We look for the biaxial strain in its plane at which Bi3SbTe6 (single layer) has an ionisation energy of 5.148 eV, within 0.020 eV. The runs use PBEsol in GPAW. We can only run the calculations at -2.4, -1.2, 0, +1.2 and +2.4 %.

First run: 0 %, giving 5.230 eV.

The value is too high, but the direction is not yet known. A second run at -1.2 % gives 5.136 eV. The result meets the tolerance. We stop here.